### Searching crystals of space group P2/m for one with the wanted density of states near the Fermi level

To find which of 11 crystals of space group P2/m has a density of states near the Fermi level within 0.02 states/eV per atom of 0.43 states/eV per atom, I calculated the candidates in turn with r2SCAN, using the unnamed plane-wave code. The structures themselves come from an earlier relaxation with PBEsol. These are the candidates, each with its known mean atomic mass:

| candidate | mean atomic mass (u) |
|---|---|
| TaNb2Re | 138 |
| Co3Ni4Pt | 76 |
| Co8PdRu | 68 |
| TiNb2Re | 105 |
| CrMoC2S2 | 39 |
| Nb2VRe | 106 |
| ZrNbMo2 | 94 |
| ZnCu7 | 64 |
| Cr3FeAs4 | 64 |
| Co2Cu | 60 |
| CrMoTe2C2 | 71 |

The choice was guided by earlier results on crystals of space group P2/m: those with a higher mean atomic mass mostly also have a higher density of states near the Fermi level. First up was TiNb2Re, at 0.98 states/eV per atom. That was too high. I tried CrMoC2S2 next, with a mean atomic mass of 39 u, which is lower, and found 0.45 states/eV per atom. CrMoC2S2 comes out at 0.45 states/eV per atom, so the search ended there, after two runs in all.